To find the biaxial strain in the (11-20) plane that brings the band gap of GaP (wurtzite) to 1.55 eV within 0.02 eV, a series of G0W0@PBE calculations was run in ABINIT. The crystal structures had previously been relaxed with PBEsol. Calculations are, however, available only at 0, +1.5, +3 and +4.5 %, so the answer must be drawn from these settings alone.

A first calculation at +3 % produces 1.76 eV. The value exceeds the target. Since one run alone does not reveal the direction of change, a further calculation is performed at +4.5 %, yielding 1.56 eV. With the target met to within the tolerance, nothing further is required.